The task is to pick from 9 crystals that contain sulfur the one whose Fermi velocity is 6.70 ×10⁵ m/s, to within 0.20 ×10⁵ m/s. Each candidate in turn is calculated with revPBE, using FLEUR MaX-R8.1. Before these calculations, each structure was relaxed with PBE. We already have the mean atomic mass for all candidates. The table lists it.

| candidate | mean atomic mass (u) |
|---|---|
| YbTlSeS (R3m) | 122.1 |
| CeS (rock salt) | 86.1 |
| CaCuS2 (P4/mmm) | 41.9 |
| MnS (rock salt) | 43.5 |
| LaS (rock salt) | 85.5 |
| EuTlSeS (R3m) | 116.8 |
| ScS (rock salt) | 38.5 |
| YS (rock salt) | 60.5 |
| CdCuS2 (R3m) | 60.0 |

In crystals that contain sulfur, a higher mean atomic mass tends to come with a lower Fermi velocity. Earlier results show this, and it steers the next pick.

The first candidate is YbTlSeS. Its Fermi velocity comes out as 1.05 ×10⁵ m/s. The result falls short of the target, so a lower mean atomic mass is needed. CdCuS2 has 60.0 u and gives 3.59 ×10⁵ m/s. That is too low. So we take a crystal with a lower mean atomic mass: ScS, at 38.5 u. It gives 7.14 ×10⁵ m/s. The last two results, joined by a straight line, point to a mean atomic mass of about 41.2 u. Nearest among the remaining crystals is CaCuS2, with 41.9 u. Its result is 6.76 ×10⁵ m/s. The target was 6.70 ×10⁵ m/s, and this crystal meets it. We stop after four runs.